### Target maximum atomic spin moment of LaMnSbO (P4/nmm): scan over pressure

Calculations with r2SCAN in VASP 6.6.1 were run for LaMnSbO (P4/nmm) to find the pressure giving a maximum atomic spin moment of 4.016 μB, within 0.006 μB. The available settings were 0, 2, 4 and 6 GPa, and no runs were made at other values.

We started at 0 GPa, which gave 4.056 μB.

The first result, obtained at the end of the available range, was too high. Only one direction was left to search, and 2 GPa was tried next. It gave 4.017 μB. With this result inside the tolerance, the search was complete after two runs.